Finding a crystal with a target minimum direct gap among crystals of space group P6_3/mmc

The task is to find which of 8 crystals of space group P6_3/mmc has a minimum direct gap of 0.927 eV, within 0.100 eV. The minimum direct gap is calculated for one candidate at a time with HSE06@PBE in GPAW 26.7.0. All structures were first relaxed with r2SCAN+D3(BJ) and then used as they were.

For every candidate, the mean atomic mass is known beforehand and given below.

| candidate | mean atomic mass (u) |
|---|---|
| InTe | 121.21 |
| InS | 73.44 |
| GaS | 50.89 |
| SiC | 20.05 |
| PF5 | 20.99 |
| BiF5 | 50.66 |
| GaSe | 74.35 |
| InSe | 96.90 |

To choose the next candidate, the workflow relies on earlier results for crystals of space group P6_3/mmc: in these, a higher mean atomic mass mostly comes with a smaller minimum direct gap.

First up is BiF5, with a result of 4.390 eV. The result is above the target. We move to a crystal with a higher mean atomic mass, InSe at 96.90 u, and obtain 1.069 eV. Since the value is too high, we pick InTe, whose mean atomic mass is higher at 121.21 u. The calculation gives 0.937 eV. Since this matches 0.927 eV within the tolerance, the search ends with this crystal.